Calculations with PBEsol in SIESTA were used to find the biaxial strain in the (001) plane at which the density of TaAlN2O (C2/m) is 7.06 g/cm³, within 0.01 g/cm³. The setting can only take the values 0, +0.8, +1.6 and +2.4 %.

First run, at 0 %: 7.15 g/cm³. The last value is too high, and stretching a crystal usually lowers its density. The next setting is therefore +0.8 %, with a result of 7.06 g/cm³. The target was 7.06 g/cm³, and this result is within the tolerance, which ends the search.